The task is to find the strain along [100] under uniaxial stress at which the density of CuS (P4_2/mmc) reaches 4.361 g/cm³, within 0.004 g/cm³. This is answered by calculations with MACE-MPA-0 in MACE 0.3.16. Only the settings -1.6, -0.8, 0, +0.8 and +1.6 % are available for the runs.

The search begins at 0 %, where the result is 4.402 g/cm³. With the value too high, the choice of the next setting follows from physics: stretching a crystal usually lowers its density. The run at +1.6 % gives 4.362 g/cm³. The target is thus met within the tolerance, and the search concludes after two runs.